# Searching among crystals that contain germanium for a target minimum direct gap

We search among 12 crystals that contain germanium for a crystal with a minimum direct gap of 6.5 eV, within 0.2 eV. We calculate the minimum direct gap for one candidate at a time with GLLB-SC in GPAW. We relax all crystal structures with r2SCAN before these calculations. The following table gives the known mean atomic mass of each candidate.

| candidate | structure | mean atomic mass (u) |
|---|---|---|
| SiGe5N8 | R-3m | 36 |
| GeSn2Te2Se | P3m1 | 107 |
| SiGeO4 | P321 | 27 |
| GeO2 | P6_222 | 35 |
| In2Ge2O7 | C2/m | 44 |
| Si2GeSnO8 | C2 | 31 |
| HfTiGe2O8 | C2/m | 42 |
| HfSi2GeO8 | P3m1 | 36 |
| Ge3Sn3N8 | R-3m | 49 |
| SiGe2 | I-4m2 | 58 |
| TlGeI3 | R3m | 132 |
| Zr2SiGeO8 | Cm | 34 |

The choice of candidates follows a trend seen in earlier results for crystals that contain germanium. In these, a higher mean atomic mass usually comes with a smaller minimum direct gap.

1. The search begins with SiGe2, which yields 0.9 eV.
2. To bring the value up, we move to SiGeO4, which has a lower mean atomic mass (27 u). Its result is 7.0 eV.
3. A linear estimate from the last two results places the target near a mean atomic mass of 30 u. The nearest remaining candidate, Si2GeSnO8 with 31 u, yields 6.6 eV.

The crystal thus meets the target of 6.5 eV, and no further candidate is needed.